**Setting the bulk modulus of InAs (zinc blende) by share of In replaced by Ga**

At which share of In replaced by Ga does the bulk modulus of InAs (zinc blende) reach 70.14 GPa, within 0.80 GPa? Calculations with r2SCAN+D4 in the unnamed code answer this question. Only the following settings are available for the runs: 0, 25, 50, 75 and 100 %.

At 25 %, the first run gives 62.78 GPa.

The result falls short of the target. To find which way to move, a second run is made at 0 %, with 59.70 GPa.

According to a straight line through the last two runs, about 85 % should meet the target. The run at 75 %, the closest setting, gives 70.26 GPa.

That is close enough to 70.14 GPa, so the search stops after three runs.